# Selecting from crystals with the wurtzite structure that contain nitrogen by Young's modulus

Target: a Young's modulus of 119.6 GPa, within 10.0 GPa, among 8 crystals with the wurtzite structure that contain nitrogen. Candidates are run one by one with r2SCAN in VASP 6.6.1. Candidates and their mean nearest-neighbour distance, known from earlier calculations:

| candidate | mean nearest-neighbour distance (Å) |
|---|---|
| VN | 1.860 |
| InN | 2.164 |
| LaN | 2.443 |
| TaN | 1.966 |
| BN | 1.562 |
| AlN | 1.887 |
| PaN | 2.213 |
| AcN | 2.543 |

Earlier results show a pattern for crystals with the wurtzite structure that contain nitrogen. Those with a larger mean nearest-neighbour distance mostly have a lower Young's modulus, which guides the next pick. First: BN, with a Young's modulus of 901.3 GPa. The result exceeds the target, so the search moves to a larger mean nearest-neighbour distance: LaN (2.443 Å) yields 59.7 GPa. That is too low, so a crystal with a smaller mean nearest-neighbour distance is next: PaN, at 2.213 Å. It gives 114.2 GPa. With this result the search is complete: this crystal meets 119.6 GPa.